How the strain along [110] under uniaxial stress controls the maximum zone-centre phonon frequency without LO shift of WO3 (ReO3 type)

For WO3 (ReO3 type), the maximum zone-centre phonon frequency without LO shift depends on the strain along [110] under uniaxial stress. The aim is a maximum zone-centre phonon frequency without LO shift of 638.8 cm⁻¹, within 3.0 cm⁻¹. We calculate it with PBEsol in VASP 6.6.1. Calculations are available only at the following settings: -3, -2, -1 and 0 %.

The search starts at 0 %, which gives 582.2 cm⁻¹. The value from the first run is too low. That run used the outermost setting, so nothing lies further in that direction. We therefore turn to -1 %, and obtain 600.5 cm⁻¹. Drawing a straight line through the last two points, we expect the target near -3.1 %. The run at -3 %, the nearest setting, gives 637.4 cm⁻¹. This lies within the tolerance of the target, so the search ends.